### Identifying a crystal with a specified effective electron mass among crystals of three elements

The aim of this search is to find which of 10 crystals of three elements has an effective electron mass of 0.136 mₑ, within 0.020 mₑ. The effective electron mass is calculated for one candidate at a time with GLLB-SC in GPAW. Structural relaxation had been carried out in advance with PBEsol, and the resulting geometries were used as given.

Earlier calculations give the following values of the minimum direct gap for the candidates.

```json
[
  {"candidate": "LiAsO3", "structure": "R-3c", "minimum direct gap (eV)": 4.987},
  {"candidate": "Ba2PCl", "structure": "R-3m", "minimum direct gap (eV)": 2.778},
  {"candidate": "CsCu2Cl3", "structure": "Cmcm", "minimum direct gap (eV)": 4.717},
  {"candidate": "HfSnO4", "structure": "Pmc2_1", "minimum direct gap (eV)": 5.440},
  {"candidate": "MgGa2O4", "structure": "spinel", "minimum direct gap (eV)": 6.098},
  {"candidate": "Mg3Br4F2", "structure": "I4/mmm", "minimum direct gap (eV)": 6.779},
  {"candidate": "TlBiBr4", "structure": "Cmmm", "minimum direct gap (eV)": 2.502},
  {"candidate": "ZrGe2N4", "structure": "R3m", "minimum direct gap (eV)": 1.987},
  {"candidate": "NaPF6", "structure": "Fm-3m", "minimum direct gap (eV)": 13.028},
  {"candidate": "Cu2AuI3", "structure": "P3m1", "minimum direct gap (eV)": 1.398}
]
```

The choice among the candidates draws on earlier results for crystals of three elements, in which those with a larger minimum direct gap mostly also have a larger effective electron mass. The search started from CsCu2Cl3, for which the calculated effective electron mass is 0.487 mₑ. The result lies above the target. Accordingly, Cu2AuI3 was selected, whose minimum direct gap of 1.398 eV is smaller. Its calculation yielded 0.141 mₑ. This crystal meets the requirement, and the search is accordingly closed.